The elastic constant C33 of 11 crystals of space group P6/mmm that contain ruthenium is calculated one candidate at a time, with PET-OMat-S in UPET 0.3.1, until one comes within 4.0 GPa of 254.2 GPa.

For each candidate, the formation energy has been determined in earlier calculations:

```
candidate	formation energy (eV/atom)
YRu3Sn2	-0.109
La2Pt3Ru3B4	-0.507
ThRu3Si2	-0.731
LaRu3Sn2	-0.156
LaRu3Pb2	0.223
NaRu3Si2	-0.071
LiRu3Si2	-0.105
Ce2Pt3Ru3B4	-0.525
PrRu3C2	-0.004
YIn2Ru3	0.083
YRu3Pb2	0.301
```

Among crystals of space group P6/mmm that contain ruthenium, earlier calculations indicate that those with a higher formation energy generally have a lower elastic constant C33, and the selection was made on this basis.

The search begins with ThRu3Si2, which gives 329.4 GPa. Since the result is too high, La2Pt3Ru3B4 is chosen next for its higher formation energy of -0.507 eV/atom. Its calculated value is 285.2 GPa. The value exceeds the target. The next candidate therefore has a higher formation energy: YRu3Sn2, at -0.109 eV/atom, which gives 287.2 GPa. YRu3Sn2 does not follow the rule of thumb, as its result lies further from the target. Factors other than the formation energy thus contribute. The search proceeds. To lower the result, a candidate with a higher formation energy is selected: YIn2Ru3 (0.083 eV/atom), giving 255.3 GPa. Its value lies within the tolerance, and it is thus the crystal sought.